Goal of this workflow: among 15 films that contain indium, find one whose surface energy is within 0.06 J/m² of 1.19 J/m². The candidates are calculated one at a time in UPET 0.3.1 at the PET-MAD-S 1.6 level.

Here is the mean nearest-neighbour distance for each candidate, as found in earlier calculations.

| candidate | crystal structure | film | mean nearest-neighbour distance (Å) |
|---|---|---|---|
| AlInCu2O4(11-20) | P-3m1 | 7.8 Å | 1.873 |
| In2O3(10-11) | R-3c | 9.2 Å | 2.066 |
| In6SbAs2P3(10-10) | P31m | 19.5 Å | 2.582 |
| In4Te3O3(010) | Cm | 4.2 Å | 2.308 |
| Al2GaInP4(010) | Cm | 6.0 Å | 2.356 |
| YInN2(001) | I4_1/amd | 9.3 Å | 2.306 |
| In5Sb3P2(100) | Imm2 | 8.9 Å | 2.623 |
| Sc5InN6(100) | C2/m | 4.8 Å | 2.116 |
| In2Au(111) | antifluorite | 15.5 Å | 2.834 |
| GaInSb2(11-20) | R3m | 6.7 Å | 2.689 |
| In2AsP(11-20) | R3m | 8.4 Å | 2.554 |
| InAs(10-10) | wurtzite | 14.9 Å | 2.617 |
| In2Se3(110) | Imm2 | 3.9 Å | 2.521 |
| Sc2InN3(010) | Immm | 4.5 Å | 2.205 |
| InN(11-20) | wurtzite | 8.8 Å | 2.113 |

The search draws on a trend seen in earlier results for films that contain indium: a larger mean nearest-neighbour distance mostly comes with a lower surface energy.

1. First up is GaInSb2(11-20). The calculation gives a surface energy of 0.50 J/m².
2. That is too low, so we move to a crystal with a smaller mean nearest-neighbour distance: In2Se3(110), at 2.521 Å. It gives 0.34 J/m².
3. This did not go as the rule of thumb suggested: In2Se3(110) took us further from the target, so there is more to it than the mean nearest-neighbour distance. We need to go up, so we try Sc2InN3(010), whose mean nearest-neighbour distance of 2.205 Å is smaller. The calculation gives 1.18 J/m².

The result lies within the tolerance, which makes this crystal the answer.